Which of 12 crystals of space group I-42m has a band gap of 2.699 eV, within 0.200 eV? To find out, the band gap is calculated with r2SCAN in GPAW 26.7.0, one candidate at a time. All values refer to crystal structures that were relaxed beforehand with PBE.

What is known beforehand is the mean atomic mass of each crystal, listed in the table below.

| candidate | mean atomic mass (u) |
|---|---|
| FeCu2SnS4 | 53.74 |
| Li2Cu2WS4 | 50.34 |
| TiCu4S4 | 47.81 |
| Li2TiCu2S4 | 35.23 |
| Li4TiS4 | 22.65 |
| HfAu4S4 | 121.62 |
| HfAg4S4 | 82.02 |
| Zr3GeO8 | 39.52 |
| LaLuAl2O6 | 46.38 |
| Zr2GeSnO8 | 41.81 |
| ScZn2CuSe4 | 69.39 |
| Cu2HgSnS4 | 71.83 |

Past results for crystals of space group I-42m suggest that a higher mean atomic mass mostly comes with a smaller band gap. The search leans on that tendency when picking candidates.

First in line is Li2TiCu2S4, with a calculated band gap of 1.660 eV. That is too low, so the next candidate should have a lower mean atomic mass: Li4TiS4, with 22.65 u. It gives 2.761 eV. This is within the tolerance of the target value, so this crystal is the answer.